For GeSnO2 (P4/nmm), we searched for the biaxial strain in the (001) plane yielding a volume per atom of 15.331 Å³ within 0.050 Å³, with each run calculated at the r2SCAN+rVV10 level in VASP. Runs can be carried out only at 0, +1.5, +3 and +4.5 %, with no intermediate settings.

Starting at +1.5 %, we obtain 15.703 Å³.

With the current value too high, the choice of the next setting follows from the fact that stretching a crystal usually gives it more volume. Accordingly, 0 % is calculated next and yields 15.361 Å³.

With this result inside the tolerance, the search stops, having taken two runs in total.